## A worked example: share of N replaced by C and the density of TaNbN2 (P-6m2)

For TaNbN2 (P-6m2), we look for the share of N replaced by C that gives a density of 11.41 g/cm³ (within 0.03 g/cm³). Calculations with PET-OMat-S in UPET 0.3.1 will tell us. The answer must come from the settings we can actually run. Those are 0, 25, 50, 75 and 100 %, and only those.

First try: 75 %. This gives 11.10 g/cm³. That is too low. One run does not tell us which way to go. So we make a second run, at 25 %. It gives 11.42 g/cm³. That meets the tolerance. No further runs are needed.